## Search over biaxial strain in the (100) plane for a chosen volume per atom in WGe2 (I4/mmm)

The question is which biaxial strain in the (100) plane gives WGe2 (I4/mmm) a volume per atom of 14.831 Å³, within 0.010 Å³. It is answered by calculations with PBEsol, carried out in VASP. Calculations are available only at the following settings: -0.5, 0, +0.5 and +1 %.

The first run, at 0 %, gives 14.931 Å³. Because stretching a crystal usually gives it more volume, a value that is too high points the search towards -0.5 %, where the result is 14.832 Å³. As this falls within the tolerance, the search is complete.